**Search among crystals with the rock-salt structure for a specified mean nearest-neighbour distance**

A crystal with a mean nearest-neighbour distance of 2.0857 Å, within 0.0500 Å, was searched for among 10 crystals with the rock-salt structure. To this end, the mean nearest-neighbour distance was computed with MACE 0.3.16, using MACE-MPA-0+D3(BJ), for one candidate at a time. The mean atomic mass of each candidate, which is already known, is listed in the following table.

| candidate | mean atomic mass (u) |
|---|---|
| LiCl | 21.2 |
| CsF | 76.0 |
| CsI | 129.9 |
| SrS | 59.8 |
| LiH | 4.0 |
| BaS | 84.7 |
| MgO | 20.2 |
| AlN | 20.5 |
| NaBr | 51.4 |
| SrTe | 107.6 |

The choice of the next candidate was based on earlier results for crystals with the rock-salt structure, according to which a higher mean atomic mass is mostly accompanied by a larger mean nearest-neighbour distance.

For SrS, the first candidate, the mean nearest-neighbour distance was calculated as 2.9940 Å.

This result is too high, so a crystal with a lower mean atomic mass was chosen next: LiH, whose mean atomic mass is 4.0 u. It gave 1.9504 Å.

According to a linear estimate, the target corresponded to a mean atomic mass of about 11.2 u. The next candidate was MgO (20.2 u), which gave 2.1051 Å.

This crystal is therefore the one that was sought, and the search was ended.